**Selecting crystals of space group P-4m2 by their minimum direct gap**

Among 10 crystals of space group P-4m2, we searched for one with a minimum direct gap of 2.89 eV to within 0.09 eV. Each candidate was calculated in turn with PBEsol as implemented in PySCF 2.15.1.

The candidates and their known mean atomic mass are listed below.

| candidate | mean atomic mass (u) |
|---|---|
| CsRbMgSe2 | 80.12 |
| Al3InAs2P2 | 50.94 |
| YNbO4 | 40.97 |
| LuNbO4 | 55.31 |
| AlGa3Sb2As2 | 78.69 |
| GaBAs2 | 57.59 |
| ScTaO4 | 48.32 |
| AlGa3As2P2 | 55.99 |
| AlBN2 | 16.45 |
| B2SbAs | 54.58 |

In earlier results for crystals of space group P-4m2, crystals whose mean atomic mass is higher mostly have a smaller minimum direct gap. We rely on this trend when selecting candidates. For the first candidate, Al3InAs2P2, the minimum direct gap came out as 1.23 eV. Since the value was below the target, we chose a crystal with a lower mean atomic mass. The choice was AlBN2, at 16.45 u, which gave 2.89 eV. It is therefore the crystal that was looked for. The search required two runs.